**Finding the strain along [100] under uniaxial stress at which HgCdTe2 (P-4m2) attains a chosen uniaxial stress**

The aim here is to find at which strain along [100] under uniaxial stress the uniaxial stress of HgCdTe2 (P-4m2) comes to 0.315 GPa, within 0.070 GPa. I answer this with PBEsol calculations in SIESTA. Calculations can be carried out only at the following settings: -2, -1, +1 and +2 %.

I started the search at +2 %, which gave 0.707 GPa. Given that more stretching needs more tensile stress, and that the value so far was too high, the appropriate next setting was +1 %. At this setting I found 0.364 GPa. With this value inside the tolerance, I stopped the search after two runs in total.